We search 16 crystals that contain titanium for a maximum zone-centre phonon frequency without LO shift of 805.58 cm⁻¹, with a tolerance of 20.00 cm⁻¹, calculating one candidate at a time with PET-MAD-S 1.6+D3(BJ) in UPET. Earlier calculations give the mean nearest-neighbour distance of each candidate, as listed in the table below.

```
candidate   structure  mean nearest-neighbour distance (Å)
TiPbCl6            R3                               2.4074
ZrTiO4           Cmmm                               1.9836
TiSi4GeN8       F-43m                               1.8751
ZrHf2TiO8        C222                               2.0066
TiSnSe3S         P3m1                               2.5874
TiSnS4           P3m1                               2.4958
TiPtS4           P2/m                               2.4023
Ti2BrN2Cl        Pmm2                               2.1723
TiCdCl6            C2                               2.3835
LiTiAlPd        F-43m                               2.6384
TiSn2S6          C2/m                               2.4972
Hf2TiSnS8          Cm                               2.4985
TiSe5            Cmcm                               2.4953
TiSn3Se2S6         Cm                               2.5224
SrTiO3            R3m                               2.0837
TiSnSe4          P3m1                               2.6292
```

In earlier results for crystals that contain titanium, crystals with a larger mean nearest-neighbour distance have usually had a lower maximum zone-centre phonon frequency without LO shift. The search makes use of this trend.

Our first candidate, TiPtS4, gives 360.20 cm⁻¹.

Too low. A smaller mean nearest-neighbour distance should help, so TiSi4GeN8 is next, with a mean nearest-neighbour distance of 1.8751 Å. It gives 980.20 cm⁻¹.

From a straight line through the two most recent results, we need a mean nearest-neighbour distance of about 2.0236 Å. ZrHf2TiO8, with 2.0066 Å, is the closest of the remaining candidates and gives 823.49 cm⁻¹.

That is within the tolerance, so the search ends here after three runs.